A target density among crystals that contain tungsten

Among 11 crystals that contain tungsten, we look for a density of 10.446 g/cm³, within 0.300 g/cm³. Calculations with LDA in VASP 6.6.1 handle one candidate at a time.

Each candidate comes with a known mean atomic mass:

| candidate | mean atomic mass (u) |
|---|---|
| Rb4WSeO6 (P3) | 58 |
| ZrV2W3 (Cmmm) | 124 |
| WMo4 (I4/m) | 114 |
| MgCdW2O8 (P2) | 53 |
| Ba2ZnWO6 (Fm-3m) | 62 |
| WSi2 (fluorite) | 80 |
| WMoS4 (P-3m1) | 68 |
| WMoSe2S2 (P-6m2) | 84 |
| PdWSi (P-62m) | 106 |
| Ti2WMoO8 (Cm) | 42 |
| V3W (Fm-3m) | 84 |

The choice of candidates draws on a trend seen in crystals that contain tungsten. There, a higher mean atomic mass mostly goes with a higher density.

We start with PdWSi. The calculation gives 12.651 g/cm³.

The result is too high. The next pick is V3W, with a lower mean atomic mass of 84 u. It returns 10.519 g/cm³.

It lies within the tolerance, so this is the crystal that was sought. The search took two runs.